I searched 14 films that contain gallium for a band gap of 3.3 eV, with a tolerance of 0.1 eV, calculating one candidate at a time with PBEsol in Quantum ESPRESSO.

Earlier calculations give the mean nearest-neighbour distance of each candidate, listed in the table below.

```
candidate         crystal structure                    film  mean nearest-neighbour distance (Å)
AlGa4Sb5(11-20)                 R3m                   6.5 Å                                 2.65
ScGaInN3(11-20)                P3m1                   4.8 Å                                 2.07
La3Ga3Se2O7(100)                  –  8 Å, Se at the surface                                 2.09
AlGaCu(110)                       –  8 Å, Al at the surface                                 2.49
NbGaO4(100)                    C2/m                  11.9 Å                                 1.89
AlGaIn2P4(010)                   Cm                   6.0 Å                                 2.38
ScAlGaN3(110)                  I4mm                   8.6 Å                                 2.03
Al2Ga3P4N(11-20)                R3m                   3.7 Å                                 2.15
GaSb(10-10)                wurtzite                  11.2 Å                                 2.62
GaInP2(110)                       –  8 Å, Ga at the surface                                 2.50
Sc2GaN3(001)                 I4/mmm                  19.7 Å                                 2.13
Ga3Sb2As(100)                 I-4m2                   8.4 Å                                 2.54
GaIn2SbAs2(010)                Imm2                  12.9 Å                                 2.55
Al3Ga2P4N(010)                   Cm                   5.6 Å                                 2.15
```

Earlier results for films that contain gallium suggest that the band gap is mostly smaller when the mean nearest-neighbour distance is larger. That guided my choice.

For AlGa4Sb5(11-20), my first candidate, the band gap is 0.0 eV. The value is too low, so NbGaO4(100) is tried next for its smaller mean nearest-neighbour distance of 1.89 Å. It gives 3.3 eV. So this is the crystal I was looking for.